## Finding the pressure at which CO2 (Cmce) reaches a target maximum zone-centre phonon frequency without LO shift

The question is at what pressure the maximum zone-centre phonon frequency without LO shift of CO2 (Cmce) equals 2472.18 cm⁻¹, give or take 1.00 cm⁻¹. Each run is an HSE06+D3 calculation in VASP 6.6.1. The choice is limited to 0, 2, 4 and 6 GPa. Settings in between can't be run.

A first run at 0 GPa comes out at 2452.30 cm⁻¹.

We started at the end of the range, and the result came out too low. That leaves settings on one side only. Next is 4 GPa, which gives 2471.73 cm⁻¹.

That is within the tolerance, so the search stops here.